**Finding the right effective electron mass among crystals of four elements**

Our candidates are 11 crystals of four elements. The goal is an effective electron mass of 1.9 mₑ, within 0.1 mₑ. Each calculation uses vdW-DF2 in SIESTA and covers one crystal. We did not relax the structures with the same method. That step was done with r2SCAN. We already know the minimum direct gap of each candidate from earlier calculations:

```
candidate   structure  minimum direct gap (eV)
Sc2TaNbO8          P2                     3.60
NaLiNb2O6          R3                     3.30
ScAlIn2N4          Cm                     1.89
Ba3ZrHf2O9     P4/mmm                     3.59
Y2ScAg3O6        C2/m                     2.59
K2NbSbO6         Amm2                     1.48
Ba3ZrTi2O9       Pmm2                     2.57
Sc3Al2InN6       Pmm2                     1.06
Sc3Al2GaN6       Pmm2                     1.00
ZrHfTi2O8        C2/m                     2.37
Sc2TaVO8          I-4                     2.52
```

Earlier results give us a rule of thumb for crystals of four elements. When the minimum direct gap is larger, the effective electron mass is mostly larger too. This guides which candidate we try. Our first calculation is for NaLiNb2O6. It gives 1.4 mₑ. We are below the target. So we look for a larger minimum direct gap. Sc2TaNbO8, at 3.60 eV, gives 1.9 mₑ. This is the crystal we were looking for.